To find the biaxial strain in the (111) plane that gives InN (zinc blende) a density of 6.588 g/cm³ within 0.010 g/cm³, I ran a series of PET-MAD-S 1.6 calculations with UPET 0.3.1. I could run the calculations only at the following settings: 0, +1, +2 and +3 %.

My first calculation was made at 0 % and gave 6.862 g/cm³.
It is known that stretching a crystal usually lowers its density. Because the current value was too high, this pointed to +1 % as the next setting, and the run there gave 6.769 g/cm³.
The last two runs, joined by a straight line, point to about +2.9 %. I therefore calculated at +3 % and obtained 6.593 g/cm³.
This falls within the tolerance, and the search was complete.